We seek the biaxial strain in the (110) plane at which the density of WSi2 (I4/mmm) comes to 10.078 g/cm³, within 0.010 g/cm³. Each run is a calculation with HSE12s+SOC in the unnamed code. Runs are possible at -0.5, 0, +0.5 and +1 % and at no other setting.

The search starts at 0 %, where the value is 10.000 g/cm³.

The current value is too low. Since stretching a crystal usually lowers its density, the setting should move accordingly. The next run uses -0.5 %. Its value is 10.082 g/cm³.

The tolerance is satisfied. The search therefore ends.